Searching films with (010) faces for a given ionisation energy

This search looks for a crystal with an ionisation energy of 7.3 eV, within 0.1 eV, among 10 films with (010) faces. The ionisation energy is calculated with HSE06@PBE in GPAW, one candidate at a time. Structure relaxation was done in a separate step with PBEsol.

Earlier calculations give the band gap for every candidate. They are listed below.

\begin{tabular}{lrrr}
\hline
candidate & crystal structure & film & band gap (eV) \\
\hline
BaS2(010) & C2/c & 4.7 Å & 3.1 \\
PbCl2(010) & Pnma & 9.0 Å & 4.5 \\
KIO3(010) & P2\_1/m & 9.6 Å & 4.6 \\
LiGaS2(010) & Pna2\_1 & 7.9 Å & 4.0 \\
Cd3Se2S(010) & Imm2 & 19.1 Å & 1.9 \\
CdGeSnO4(010) & – & 10 Å, Ge at the surface & 2.3 \\
Ga3As2P(010) & Imm2 & 5.9 Å & 0.9 \\
Al4GaAs5(010) & Imm2 & 10.1 Å & 1.4 \\
SiGeO4(010) & Pc & 21.2 Å & 4.9 \\
GeSnO4(010) & P2\_1/c & 7.4 Å & 2.5 \\
\hline
\end{tabular}

In earlier results for films with (010) faces, the band gap and the ionisation energy mostly rise together. Candidates with a larger band gap are therefore expected to have a higher ionisation energy. This guides the choice. The first calculation is for BaS2(010). The ionisation energy is 5.9 eV. The result lies below the target. The search moves to a larger band gap. The next candidate is KIO3(010), with 4.6 eV. It yields 7.3 eV. This crystal meets the tolerance. The search among candidates is complete.